# A target electron affinity among films that contain oxygen

Calculations with r2SCAN in the unnamed code are used, one candidate at a time, to find which of 9 films that contain oxygen has an electron affinity of 1.370 eV to within 0.100 eV.

Listed in the following table is the mean nearest-neighbour distance of each candidate, as obtained in earlier calculations.

| candidate | crystal structure | film | mean nearest-neighbour distance (Å) |
|---|---|---|---|
| MgZn4O5(100) | C2/m | 4.3 Å | 1.8709 |
| ZrGeO4(010) | Cmmm | 10.1 Å | 1.9380 |
| CsRbO2(100) | Imm2 | 4.2 Å | 2.0991 |
| SnSiO4(100) | I-4 | 10.5 Å | 1.6828 |
| SrHfO3(001) | Pnma | 8.6 Å | 2.1068 |
| HfO2(100) | P4_2/nmc | 8.9 Å | 2.0501 |
| SrTiO3(100) | I4/mcm | 5.6 Å | 1.9603 |
| Li2Nb2SeO5(10-11) | – | 9 Å, Se at the surface | 1.9574 |
| LaTaSi2O8(100) | I-4m2 | 10.3 Å | 1.7246 |

For films that contain oxygen, earlier results indicate that a larger mean nearest-neighbour distance usually comes with a smaller electron affinity. The search uses this as a guide. The first candidate is ZrGeO4(010), with an electron affinity of 5.919 eV. The result is too high, so the next candidate should have a larger mean nearest-neighbour distance: CsRbO2(100), at 2.0991 Å, which gives 0.538 eV. Drawing a straight line through the last two results places the target near a mean nearest-neighbour distance of 2.0742 Å. The closest remaining candidate is HfO2(100), with 2.0501 Å, which yields 1.578 eV. Taken together, the three runs narrow the expected mean nearest-neighbour distance of the wanted crystal to the range between 2.0501 Å and 2.0991 Å, with 1.370 eV as the aim. None of the candidates not yet tried lies in that range, so the search stops here. The closest value obtained was 1.578 eV, for HfO2(100).